## Share of Pd replaced by In as a handle on the density of states near the Fermi level of NiPd (R-3m)

At which share of Pd replaced by In does the density of states near the Fermi level of NiPd (R-3m) reach 1.206 states/eV per atom, to within 0.010 states/eV per atom? We answer this with PBE calculations in FLEUR MaX-R8.1. The crystal structures were relaxed beforehand with PBEsol. Only the settings 0, 6.25, 12.5 and 25 % are available for runs.

We start at 0 % and obtain 1.435 states/eV per atom. Starting from an extreme setting gave a value that is too high. That leaves settings on one side only, and the next run, with 6.25 %, gives 1.384 states/eV per atom.

A linear estimate from the last two runs puts the target near 28.1 %. We run at 25 %, the closest setting available, and get 1.206 states/eV per atom. This meets the target of 1.206 states/eV per atom within the tolerance, so no further runs are needed. In total the search took three runs.